Data for TiSiSn2O8 (P3m1): band gap against pressure

For TiSiSn2O8 (P3m1), the pressure is to be found at which the band gap equals 3.37 eV to within 0.02 eV. The question is answered by calculations with PBEsol, using the unnamed code. No settings other than 0, 1, 2, 3 and 4 GPa were considered in the calculations.

First, a run at 0 GPa is performed, giving 3.04 eV. The extreme setting used first gave too low a value. Consequently, only the settings on one side were left to be tried, and the run with 2 GPa followed, yielding 3.21 eV. A straight line through the last two runs reaches the target at about 3.9 GPa. The nearest available setting is 4 GPa, which gives 3.37 eV. The target 3.37 eV is thereby reached within the tolerance, and no further runs were made.